A search over strain along [001] under uniaxial stress for a target density in V2W3 (C2/m)

The question is at which strain along [001] under uniaxial stress the density of V2W3 (C2/m) reaches 14.625 g/cm³, within 0.008 g/cm³. We answer it with PBEsol calculations in SIESTA. Keep in mind that calculations are possible at 0, +1.2, +2.4 and +3.6 % and at no other settings.

Run 1 is made at +3.6 %. Result: 14.570 g/cm³. Known from physics: stretching a crystal usually lowers its density. With the current value too low, the search moves to +2.4 % and obtains 14.628 g/cm³. The result is within the tolerance, which completes the search. In total we made two runs.